The aim is to find, among 9 crystals of space group C2/m, a crystal whose formation energy is -1.47 eV/atom within 0.06 eV/atom. Each candidate is calculated in turn with PBE in VASP.

Below, each candidate is listed with its known mean atomic mass.

| candidate | mean atomic mass (u) |
|---|---|
| In3AuSn4 | 127.03 |
| CoRu | 80.00 |
| Sr2TaInO6 | 56.70 |
| Cd8Ni3Ir3 | 118.00 |
| Pb3TeSe2 | 151.19 |
| InAu7O4 | 129.80 |
| Cd2SeSO8 | 38.65 |
| Ca4AsPI2 | 65.00 |
| WMo5N6 | 62.30 |

Earlier results for crystals of space group C2/m show that those with a higher mean atomic mass mostly have a higher formation energy. This guides the choice among the candidates.

The first candidate is Cd8Ni3Ir3, with a formation energy of 0.14 eV/atom. This result is too high, so the next candidate should have a lower mean atomic mass. It is Sr2TaInO6, with a mean atomic mass of 56.70 u, and gives -2.69 eV/atom. Drawing a straight line through the last two results gives a mean atomic mass near 83.13 u. CoRu, with a mean atomic mass of 80.00 u, is the nearest candidate left and yields 0.12 eV/atom. A linear estimate gives a mean atomic mass of about 66.82 u. Among the remaining candidates, Ca4AsPI2 comes closest at 65.00 u. It gives -1.46 eV/atom. This value is within the tolerance. The search ends with this crystal, after four runs.